### A search among crystals of space group I4_1/amd for a given volume per atom

The study searches 9 crystals of space group I4_1/amd for one with a volume per atom of 13.94 Å³, within 0.20 Å³. We compute the volume per atom for one candidate after another, using MACE-MPA-0+D3(BJ) in MACE 0.3.16. We start from the mean atomic mass, which the table gives for each candidate.

```
candidate	mean atomic mass (u)
NbBO4	28
SrCu2O2	49
SnO2	50
TaBO4	43
HfTiS4	59
LiGaO2	27
InPO4	35
LiScO2	21
NaScO2	25
```

The search draws on earlier results for crystals of space group I4_1/amd, in which the volume per atom is mostly larger where the mean atomic mass is higher. The first candidate is HfTiS4, and its volume per atom comes out as 21.82 Å³. The result exceeds the target. We therefore pick InPO4, whose mean atomic mass is lower at 35 u, and obtain 11.21 Å³. A linear estimate from the last two results suggests a mean atomic mass of about 41 u. Among those left, TaBO4 is closest with 43 u. Its result is 8.91 Å³. TaBO4 breaks the rule of thumb, since its result moves away from the target. Other factors besides the mean atomic mass matter, so the search continues. Since the value lies below the target, we choose a higher mean atomic mass and calculate SnO2 (50 u), which gives 13.85 Å³. With this result the search finds its crystal and stops after four runs.